Aim: find the biaxial strain in the (001) plane at which SrCl2 (fluorite) has a density of 3.35 g/cm³, within 0.01 g/cm³, using PET-MAD-S 1.6+D3(BJ) in UPET. Runs are possible only at -4.5, -3, -1.5 and 0 %.

At 0 %, the first run gives 3.14 g/cm³. Because stretching a crystal usually lowers its density, a value that is too low points to -3 % as the next setting. It gives 3.27 g/cm³. From the last two runs, a straight line points to about -4.8 %. Running at the nearest setting, -4.5 %, gives 3.34 g/cm³. The result is within tolerance, which ends the search after three runs.